### The volume per atom of CoNiSi4 (C2/m) as a function of strain along [001] under uniaxial stress: locating the target

The question for CoNiSi4 (C2/m) is at which strain along [001] under uniaxial stress its volume per atom reaches 13.06 Å³, within 0.01 Å³. We are answering it with PBE calculations in VASP. For now, the set of settings we can run is limited to -1.5, 0, +1.5 and +3 %.

The first run, at +3 %, gives 13.15 Å³. Our current value is too high, and stretching a crystal usually gives it more volume. That tells us which side to search, so the next setting was +1.5 %, giving 13.06 Å³. This meets the target of 13.06 Å³ within the tolerance, and the search is finished.